Question: which of 9 crystals that contain lanthanum reaches a product of resistivity and mean free path of 13.395 ×10⁻¹⁶ Ω m², within 0.200 ×10⁻¹⁶ Ω m²? Candidates are taken one by one and calculated with PBE in VASP. Here are the Fermi velocities of all candidates, taken from earlier calculations.

```
candidate   structure  mean Fermi velocity (×10⁵ m/s)
LaSe        rock salt                           6.517
LaTe        rock salt                           6.164
LaMg        CsCl type                           3.431
LaC2           I4/mmm                           7.108
LaGa2          P6/mmm                           4.766
LaIn3      Cu3Au type                           5.915
LaS         rock salt                           6.774
LaTl3      Cu3Au type                           5.872
LaSn3      Cu3Au type                           5.941
```

Earlier results for crystals that contain lanthanum show that those with a higher Fermi velocity mostly have a smaller product of resistivity and mean free path. This guides the choice of the next candidate.

We start with LaC2. Its product of resistivity and mean free path comes out as 12.532 ×10⁻¹⁶ Ω m². The result is too low. We move to a crystal with a lower Fermi velocity, LaSe (6.517 ×10⁵ m/s), which gives 12.034 ×10⁻¹⁶ Ω m². Contrary to the rule of thumb, LaSe lands further from the target. The Fermi velocity is clearly not all that counts. We continue. Since the value lies below the target, we take LaTl3, whose Fermi velocity is lower at 5.872 ×10⁵ m/s. Its result is 13.335 ×10⁻¹⁶ Ω m². This crystal is the one that was looked for, so the search stops here.